I looked for the pressure that brings the minimum direct gap of BeSe (NiAs type) to 2.86 eV, within 0.03 eV, using LDA in GPAW and trying one setting after another. Before these calculations, the structures were relaxed with HSE06. I should add that I can only run the calculations at 0, 2, 4, 6 and 8 GPa and at nothing in between.

My starting point was 6 GPa, and the result there was 3.31 eV. It was too high, and without a second point I had no idea which way to go, so I ran 4 GPa as well, giving 3.21 eV. Going on in the same direction, to 2 GPa, seemed the natural next step, since the last one had not gone far enough. The result there was 3.03 eV. Drawing a straight line through the last two results puts the target at roughly 0.1 GPa. The closest setting I could use was 0 GPa, and there the result was 2.85 eV. Since this lies within the tolerance, the search was complete after four runs.

Below is the full list of those runs, kept in the order in which they were made.

```
pressure (GPa),minimum direct gap (eV)
6,3.31
4,3.21
2,3.03
0,2.85
```